This workflow looks for the pressure that brings the density of CaZn2Sb2 (P-3m1) to 5.38 g/cm³, allowing a deviation of 0.01 g/cm³, and answers the question with r2SCAN calculations in VASP. No runs can be made between the listed settings, which are 0, 0.5, 1 and 1.5 GPa.

A first calculation at 0.5 GPa yields 5.44 g/cm³.

The latest result is too high. The next setting is taken from the side indicated by the fact that pressure raises the density, so the search proceeds to 0 GPa, where the value is 5.38 g/cm³. Since the result falls inside the tolerance, the search is complete after two runs.